Using PBEsol in the unnamed plane-wave code, we search for the biaxial strain in the (110) plane that gives ZrO2 (I4_1/amd) a volume per atom of 13.97 Å³, within 0.02 Å³. Calculations were possible only at -3, -2, -1 and 0 %.

We start at 0 %, which gives 14.19 Å³.

The value so far is too high. Since stretching a crystal usually gives it more volume, the next setting should lie on the side that corrects this, so we try -2 %, which gives 13.98 Å³. With this result inside the tolerance, we can stop the search.